## Selecting from crystals of space group P-62m by lattice parameter c

Among 12 crystals of space group P-62m, one with a lattice parameter c of 3.661 Å, within 0.030 Å, is sought. The lattice parameter c is obtained with LDA in the unnamed code, one candidate per run. The candidates and their known mean atomic mass are as follows.

```
candidate  mean atomic mass (u)
NbN                       53.46
CoP6Te2                   55.55
CoSb6Se2                 105.27
PdIrSi                   108.91
PdPtSi                   109.86
NiPdSi                    64.40
CoSb6S2                   94.85
Pd2Si                     80.31
TaN                       97.48
CoAs6Te2                  84.85
NbMnGe                    73.49
CoPdSi                    64.48
```

For crystals of space group P-62m, earlier results link a higher mean atomic mass with a larger lattice parameter c in most cases. Candidates are picked on that basis.

The search starts with CoSb6S2, which gives 3.730 Å. The result is too high, so the next candidate has a lower mean atomic mass: CoAs6Te2, at 84.85 u. It gives 3.656 Å. The result matches the target of 3.661 Å within the tolerance, so this crystal is the one sought.